A crystal with a formation energy of -0.5878 eV/atom, within 0.0200 eV/atom, is sought among 14 crystals that contain indium. One candidate at a time is calculated with revTPSS in VASP.

The table below gives the mean nearest-neighbour distance of each candidate. All values come from earlier calculations.

| candidate | mean nearest-neighbour distance (Å) |
|---|---|
| InSb (zinc blende) | 2.8346 |
| GaIn3Sb4 (P-43m) | 2.7403 |
| AlGaInSb3 (P3m1) | 2.6892 |
| Al2Ga2InAs5 (Cm) | 2.4729 |
| AlGaInAs3 (P3m1) | 2.4829 |
| GaInSb2 (P3m1) | 2.7033 |
| InNi2 (P6_3/mmc) | 2.4933 |
| YInN2 (P-3m1) | 2.3881 |
| Ga4InAs5 (I-4) | 2.4756 |
| Sc3GaIn4N8 (P3m1) | 2.1012 |
| AlGaInP3 (P3m1) | 2.3940 |
| InSb (Immm) | 3.0147 |
| GaInAs2 (P3m1) | 2.5097 |
| Ga3InSb4 (P-43m) | 2.6880 |

The choice of candidates is guided by earlier results for crystals that contain indium. In these, the formation energy is mostly higher when the mean nearest-neighbour distance is larger.

The first calculation, for AlGaInP3, gives -0.3419 eV/atom.

Too high a result calls for a smaller mean nearest-neighbour distance. The candidate Sc3GaIn4N8, at 2.1012 Å, gives -0.5894 eV/atom.

This crystal meets the target within the tolerance. The search is complete.